Among 14 crystals that contain platinum, the search looks for a density of 6.8 g/cm³, within 0.3 g/cm³. Each candidate receives its own calculation with PBE in CP2K. Each candidate comes with a known mean atomic mass, given below.

```
candidate           mean atomic mass (u)
Ni3PtSiGe3 (Pm)                     77.1
Al2CuPt (P2/m)                      78.1
Rb2PtC2 (P-3m1)                     78.0
Pd2Pt4Si3 (Amm2)                   119.7
Al3NiPt (P3m1)                      66.9
Ni2PtSi2Ge (Pmm2)                   73.5
CdPtPb (P-43m)                     171.6
Ni3PdPt2SiGe2 (Pm)                  94.0
Pd2Pt4Si2Ge (Immm)                 124.7
PtW3 (P2/m)                        186.7
MgPt (P2_13)                       109.7
Y2PtSnO6 (R-3)                      58.8
TiPt (Pmma)                        121.5
Ti4Ni4PtSi2Ge (Pm)                  62.5
```

The search relies on a trend from earlier results for crystals that contain platinum: where the mean atomic mass is higher, the density is mostly higher as well. Pd2Pt4Si2Ge comes first and gives 12.7 g/cm³. That is too high, so the next candidate has a lower mean atomic mass: Y2PtSnO6, with a mean atomic mass of 58.8 u. It gives 6.8 g/cm³. This crystal meets the target of 6.8 g/cm³, so no further candidate follows.